We want a crystal with an effective hole mass of 0.8 mₑ, give or take 0.1 mₑ, from a set of 11 crystals of four elements. Each candidate gets its own LDA calculation in SIESTA 5.4.2. All structures had been relaxed with PBEsol before these calculations.

Here is the minimum direct gap of each candidate, from earlier calculations.

| candidate | structure | minimum direct gap (eV) |
|---|---|---|
| ZnSnBi2O6 | R3 | 3.2 |
| Mg3Zn2Se2S3 | R3m | 2.1 |
| Ti2GeSnO8 | Cmm2 | 1.4 |
| Sc2AlInN4 | R-3m | 2.0 |
| Al3Ga2As4N | I-4m2 | 0.4 |
| Ga5SbAs2P2 | Cm | 0.4 |
| Ba2ZrGeO6 | Amm2 | 2.3 |
| Zn2Pb3Se2S3 | R3m | 1.0 |
| KLiTa2O6 | C2 | 4.2 |
| ZrHfPb2O6 | Pm | 2.8 |
| Ti2Pt2SiGe | R3m | 1.2 |

In earlier results for crystals of four elements, the effective hole mass was mostly larger where the minimum direct gap was larger. This helps decide which candidate to try.

First up is Ba2ZrGeO6, with an effective hole mass of 1.4 mₑ.

That is too high, so next is a crystal with a smaller minimum direct gap. This is Ti2Pt2SiGe, at 1.2 eV, and it gives 0.7 mₑ.

This is the crystal we were looking for, so the search stops here.